For AgMo (Cmmm), the biaxial strain in the (010) plane giving an in-plane stress of -1.767 GPa within 0.300 GPa is searched for, using PBEsol as implemented in Quantum ESPRESSO. The settings considered here are restricted to -2.4, -1.2, +1.2 and +2.4 %.

The first run, at +1.2 %, yields 1.084 GPa. It is known that more stretching needs more tensile stress. With the current value too high, the calculation was therefore repeated at -1.2 %, which yielded -1.873 GPa. The result is therefore sufficiently close to the target of -1.767 GPa, and no further runs were needed.